# Searching crystals of space group P3m1 for a target minimum direct gap

Which of 9 crystals of space group P3m1 reaches a minimum direct gap of 0.421 eV, within 0.040 eV? We answer this with PBEsol in SIESTA, calculating one candidate at a time. We take the crystal structures from relaxations carried out with rev-vdW-DF2. Below, we list the mean atomic mass that is already known for each candidate.

| candidate | mean atomic mass (u) |
|---|---|
| YGeSb3Te7 | 118 |
| ScGeSb3Te7 | 115 |
| GaGe2SbS5 | 55 |
| AgBiS2 | 95 |
| YGe2SbTe5 | 110 |
| InBiS2 | 97 |
| WMo3Te6Se2 | 116 |
| GeBiSb3Te7 | 128 |
| LaGe2SbTe5 | 116 |

Among crystals of space group P3m1, a higher mean atomic mass mostly goes with a smaller minimum direct gap, according to earlier results. The search uses this to pick candidates.

The search begins with AgBiS2, which gives 1.491 eV. Since the value is too high, we move to a higher mean atomic mass and calculate GeBiSb3Te7 (128 u), which yields 0.200 eV. A linear estimate from the last two results places the target near a mean atomic mass of 122 u. The closest remaining candidate is YGeSb3Te7, at 118 u, which yields 0.451 eV. That matches the target of 0.421 eV within the tolerance, and the search ends after three runs.